Setting the biaxial strain in the (0001) plane to hit a target volume per atom for GaPO4 (P3_121)

The question was which biaxial strain in the (0001) plane brings the volume per atom of GaPO4 (P3_121) to 12.965 Å³, give or take 0.030 Å³. I answered it with LDA runs in VASP. Keep in mind that the settings are limited to 0, +1.2, +2.4 and +3.6 %.

The first run, at 0 %, gave 12.311 Å³. The value is too low. From physics, stretching a crystal usually gives it more volume. So the next run uses +2.4 %. The result is 12.765 Å³.

A linear estimate from the last two runs puts the target near +3.5 %. I used +3.6 %, the closest setting available. The result was 12.986 Å³. This lies within the tolerance of the target. The search took three runs.

For reference, this is the full list of runs in the order they were done.

\begin{tabular}{lr}
\hline
strain (\%) & volume per atom (Å³) \\
\hline
0 & 12.311 \\
2.4 & 12.765 \\
3.6 & 12.986 \\
\hline
\end{tabular}